Finding the share of N replaced by C at which TiNbN2 (P4/mmm) reaches a given density of states near the Fermi level

This search looked for the share of N replaced by C that brought the density of states near the Fermi level of TiNbN2 (P4/mmm) to 0.46 states/eV per atom, with a tolerance of 0.01 states/eV per atom, using PBE in VASP. The crystal structures had been relaxed with PBEsol before these calculations. Only the settings 0, 25, 50, 75 and 100 % were available for the runs.

A first calculation was made at 25 %. The result was 0.41 states/eV per atom. As the value fell short of the target and one run could not show the direction, a second run was made at 0 %. It returned 0.46 states/eV per atom. This value was accepted as within the tolerance, which ended the search.